### A search among point defects in crystals that contain magnesium for a crystal with a given change in volume per atom

Aim of this experiment: find, among 12 point defects in crystals that contain magnesium, one with a change in volume per atom of 2.732 % (tolerance 0.200 %). Method: r2SCAN in GPAW 26.7.0, one candidate after the other.

We begin from values obtained in earlier calculations. The distance to the site's neighbours of each candidate is shown below.

| candidate | crystal structure | defect | mean distance to neighbours (Å) |
|---|---|---|---|
| MgAlInO4 | Imma | Hg-doped, cell of 28 atoms | 2.2499 |
| MgCr2O4 | I4_1/amd | Bi-doped, cell of 28 atoms | 2.1831 |
| MgSiO3 | R3c | F-doped, cell of 40 atoms | 2.0631 |
| MgHg2Te2Se | P3m1 | 25% Ag | 2.6891 |
| MgCdS2 | R-3m | In-doped, cell of 28 atoms | 2.7206 |
| MgSnN2 | R3m | S-doped, cell of 28 atoms | 2.4176 |
| MgZnIn4O8 | F-43m | 12.5% F | 2.3315 |
| Li2MgSi | P-43m | Pt-doped, cell of 32 atoms | 2.5930 |
| BaMg2Bi2 | P-3m1 | 25% Sn | 2.9581 |
| MgZn3S4 | P3m1 | 25% As | 2.4615 |
| MgSn2Pb3Se6 | P3m1 | 16.7% Sb | 2.9198 |
| MgScSe2I | I-4m2 | Zr-doped, cell of 25 atoms | 2.6030 |

The choice is guided by earlier results for point defects in crystals that contain magnesium. In those, crystals with a larger distance to the site's neighbours mostly show a smaller change in volume per atom. Run 1: S-doped MgSnN2, which gives 4.296 %. That is too high, so a crystal with a larger distance to the site's neighbours is next: Pt-doped Li2MgSi, with a distance to the site's neighbours of 2.5930 Å. It gives −1.854 %. Linear estimate from the last two points: a distance to the site's neighbours of about 2.4622 Å. The closest remaining candidate is MgZn3S4 with 25% As, at 2.4615 Å, and it yields 2.801 %. This crystal is therefore the one we were looking for, and the search ends after three runs.